This brief searches 11 crystals that contain cadmium for a minimum direct gap of 1.164 eV within 0.060 eV. Candidates are calculated one by one with BLYP in SIESTA 5.4.2. The crystal structures had been relaxed beforehand with PBEsol. The table gives the known mean atomic mass for every candidate.

```
candidate  structure  mean atomic mass (u)
CdPb6Se7        R-3m                136.31
BaCdPF        P4/nmm                 74.93
Mg5CdO6         Cmmm                 27.49
Cd3SeS2         P3m1                 80.05
MgCdSeS         P3m1                 61.94
Al2CdSe4      spinel                 68.89
Y2CdSe4       spinel                 86.59
Zn3CdO4         P3m1                 46.57
Lu2CdSe4      spinel                111.18
Sc2CdSe4      spinel                 74.03
In2CdSe4      spinel                 93.99
```

For crystals that contain cadmium, earlier data link a higher mean atomic mass to a smaller minimum direct gap in most cases, and this steers the selection. The search starts with Lu2CdSe4, which gives 0.644 eV. As the value is below the target, In2CdSe4 is chosen next for its lower mean atomic mass of 93.99 u. It yields 0.340 eV. In2CdSe4 runs against the expected trend and moves away from the target. Other factors besides the mean atomic mass play a part. The search continues. As the value is below the target, Al2CdSe4 is chosen next for its lower mean atomic mass of 68.89 u. It yields 1.724 eV. Drawing a straight line through the last two points gives a mean atomic mass of roughly 79.05 u. Nearest among the rest is Cd3SeS2 (80.05 u), yielding 0.860 eV. A straight line through the last two results puts the target at a mean atomic mass of about 76.12 u. Of those left, BaCdPF comes nearest (74.93 u) and gives 1.157 eV. The search ends with this crystal, which meets the target after five runs.